## Selection from crystals of four elements by Young's modulus

One candidate at a time, the Young's modulus of 11 crystals of four elements is calculated with PBEsol in the unnamed plane-wave code until one comes to 81.9 GPa, within 10.0 GPa.

Earlier calculations give the volume per atom of each candidate:

| candidate | structure | volume per atom (Å³) |
|---|---|---|
| HfTi2VN4 | Pmm2 | 9.631 |
| Ba2RuPbO6 | P4/mmm | 14.508 |
| Sr2ZnBiP | P2_1/m | 29.943 |
| TaNbRuW | F-43m | 15.837 |
| Ga2Cu2SeS3 | C2 | 19.021 |
| Cd5HgSe3S3 | P3m1 | 26.481 |
| Ga4SbAs2P | R3m | 23.421 |
| SiGeN2O | P2_1 | 12.890 |
| PdPtSiGe | Pmn2_1 | 15.362 |
| Al3PtRhRu | P4mm | 13.468 |
| Ga2AgAsSe2 | I-4m2 | 23.826 |

Trend from earlier results, limited to crystals of four elements: larger volume per atom, mostly lower Young's modulus. Candidates are picked accordingly.

Starting with Sr2ZnBiP gives a Young's modulus of 48.9 GPa. The value is below the target, so Ga2AgAsSe2 comes next. Its volume per atom, 23.826 Å³, is smaller, and its result is 63.3 GPa. Linear estimate: volume per atom about 15.925 Å³. Nearest remaining candidate: TaNbRuW, at 15.837 Å³. Result: 313.2 GPa. Joining the last two results by a straight line, the target corresponds to a volume per atom near 23.231 Å³. Next is Ga4SbAs2P, at 23.421 Å³, giving 96.3 GPa. After four runs, no match was found. The results so far and the rule that guided the search place the wanted volume per atom between 23.421 Å³ and 23.826 Å³, and no untried candidate falls in that range. The closest result was that of Ga4SbAs2P, at 96.3 GPa.